Locating a wanted density of states near the Fermi level among crystals of space group R-3m

The task is to find which of 8 crystals of space group R-3m has a density of states near the Fermi level of 0.15 states/eV per atom, to within 0.01 states/eV per atom. Calculations with HSE06 in the unnamed code give the density of states near the Fermi level of one candidate at a time. Before these calculations, the crystal structures had been relaxed with r2SCAN.

For every candidate, the mean atomic mass is available beforehand and appears in the table below.

```
candidate  mean atomic mass (u)
ZnBe6Ni                   22.27
CuPd                      84.98
Pt4B                     158.23
Hf2Ti2C3N                 62.84
ZrTiC2                    40.78
PdPt                     150.75
AuPd                     151.69
AgPd                     107.15
```

Earlier results for crystals of space group R-3m show that those with a higher mean atomic mass mostly have a higher density of states near the Fermi level, and this guides the choice of the next candidate. For the first candidate, PdPt, the calculation gives 1.19 states/eV per atom. To bring the result down, the next candidate is ZnBe6Ni, whose mean atomic mass of 22.27 u is lower. It gives 0.16 states/eV per atom. This matches the target of 0.15 states/eV per atom, and the search stops after two runs.